It is to be found which of 9 crystals of space group Immm reaches a volume per atom of 14.3 Å³ to within 0.2 Å³. For this, PBE calculations in VASP 6.6.1 are run on one candidate at a time.

The following table gives the mean atomic mass, already known, for each candidate.

```json
[
  {"candidate": "Ta2MoSi6", "mean atomic mass (u)": 70},
  {"candidate": "HfMoGe2", "mean atomic mass (u)": 105},
  {"candidate": "Dy2TmNi4Si4", "mean atomic mass (u)": 76},
  {"candidate": "NaLiNi6Ge4", "mean atomic mass (u)": 56},
  {"candidate": "Sc3Al2N5", "mean atomic mass (u)": 26},
  {"candidate": "Er3Mn4Si4", "mean atomic mass (u)": 76},
  {"candidate": "Ti2TaNbO8", "mean atomic mass (u)": 41},
  {"candidate": "Ta2CrC3", "mean atomic mass (u)": 75},
  {"candidate": "W3MoSi8", "mean atomic mass (u)": 73}
]
```

In choosing candidates, use is made of earlier results for crystals of space group Immm, in which a larger volume per atom was mostly found where the mean atomic mass was higher.

A first calculation was made for Sc3Al2N5, giving 10.4 Å³.

Since the result was too low, NaLiNi6Ge4 was chosen next for its higher mean atomic mass of 56 u. A value of 14.3 Å³ was obtained.

This crystal is therefore taken to be the one sought, and the search is concluded after two runs.